We searched 10 crystals of space group P-6m2 for a crystal whose volume per atom equals 24.3 Å³ to within 0.6 Å³, calculating one candidate at a time with rev-vdW-DF2 in VASP.

The search was guided by the known mean atomic mass of each candidate, given in the table below.

```
candidate  mean atomic mass (u)
HgSiPN                       68
Ga3B3P2N4                    30
VCrTe2Se2                    86
Ga2PBr                       63
CdPbTe2                     144
SiPbC2                       65
WMoSe2S2                     84
B4AsN3                       20
TiAlGeN                      40
TiWTe2S2                     92
```

Among crystals of space group P-6m2, earlier results showed that the volume per atom was mostly larger where the mean atomic mass was higher, and candidates were chosen accordingly. For B4AsN3, the first crystal calculated, the result was 11.4 Å³. As the last result was too low, the search moved to a higher mean atomic mass and took WMoSe2S2 (84 u), giving 19.2 Å³. The result was too low, so a crystal with a higher mean atomic mass was chosen next: TiWTe2S2, with a mean atomic mass of 92 u. It gave 21.6 Å³. The next candidate, CdPbTe2, was chosen for its higher mean atomic mass of 144 u, because the previous value was too low. It gave 41.7 Å³. The search ended without a match. From the results obtained and the rule that guided the search, the mean atomic mass of the wanted crystal was expected to lie between 92 u and 144 u, but none of the untried candidates fell in that range. The closest result was that of TiWTe2S2, at 21.6 Å³.